**Biaxial strain in the (0001) plane and the strain normal to the plane of Mo2TeSe3 (P3m1)**

We search for the biaxial strain in the (0001) plane that brings the strain normal to the plane of Mo2TeSe3 (P3m1) to 0.20 % within 0.04 %, using PBE+D3(BJ) in VASP. The available runs cover -1, -0.5, +0.5 and +1 % and no settings in between.

We start at +0.5 % and obtain −0.21 %. The current result is too low, and a crystal that is stretched in a plane usually gets thinner across it. The search therefore tries −1 % next and obtains 0.42 %.

The straight line through the two latest runs hits the target at about −0.48 %. We take −0.5 %, the nearest setting, and obtain 0.21 %. That result meets the tolerance, and the search ends after three runs.